This section shows how to search a set of 10 films that contain sulfur for an ionisation energy of 4.46 eV, within 0.08 eV. The ionisation energy of each candidate is calculated in turn with PBE+D3 in CP2K 2026.2. The crystal structures used here had previously been relaxed with PBEsol.

We start from earlier calculations, which provide the band gap of each candidate. The following table summarizes them.

\begin{tabular}{lrrr}
\hline
candidate & crystal structure & film & band gap (eV) \\
\hline
ZnS(11-20) & R3m & 7.6 Å & 2.75 \\
KCu3S2(100) & C2/m & 13.2 Å & 0.25 \\
Na3PS4(001) & I-43m & 13.8 Å & 2.42 \\
Li2Ga2Se3S(010) & Cm & 3.9 Å & 2.77 \\
ZnHg2Te2S(010) & Imm2 & 4.4 Å & 1.08 \\
Zn3Cd2Te2S3(11-20) & R3m & 6.1 Å & 1.91 \\
KHS(110) & P2\_1/m & 9.5 Å & 3.23 \\
Mg2ZnS3(11-20) & P-3m1 & 7.3 Å & 1.64 \\
Zn2SeS(11-20) & P3m1 & 7.8 Å & 2.48 \\
CdSO4(100) & Pmn2\_1 & 9.8 Å & 2.99 \\
\hline
\end{tabular}

Within films that contain sulfur, earlier results show that the ionisation energy is mostly higher when the band gap is larger. This observation guides the choice that follows.

To begin with, we calculate KCu3S2(100) and find an ionisation energy of 3.35 eV. The result falls short of the target. Following the rule of thumb, we move to a larger band gap and calculate Mg2ZnS3(11-20), whose band gap is 1.64 eV. The result is 5.33 eV. From a straight line through the last two results we estimate a band gap of about 1.03 eV. The best match among the remaining crystals is ZnHg2Te2S(010) (1.08 eV), for which we find 4.48 eV. Its value matches the target of 4.46 eV within the tolerance, so this crystal is the one we sought.